At which pressure does the lattice parameter a of Ta2Co3Mo3 (Amm2) reach 4.3550 Å, within 0.0020 Å? We answer this with PET-OMAD-S calculations in UPET. The settings available for the runs are 0, 3, 6 and 9 GPa, and no others.

First setting: 9 GPa. Result: 4.3084 Å. So far the result is too low. We know that pressure usually shortens the lattice parameters, so the next run uses 6 GPa. It gives 4.3228 Å.

Following a straight line through the two latest results, the target should lie near -0.7 GPa. The run at 0 GPa, the nearest setting, gives 4.3555 Å. This meets the target of 4.3550 Å within the tolerance. The search is complete.

Here is every run from the steps above, listed in the order we made them.

```json
[
  {"pressure (GPa)": 9, "a (Å)": 4.3084},
  {"pressure (GPa)": 6, "a (Å)": 4.3228},
  {"pressure (GPa)": 0, "a (Å)": 4.3555}
]
```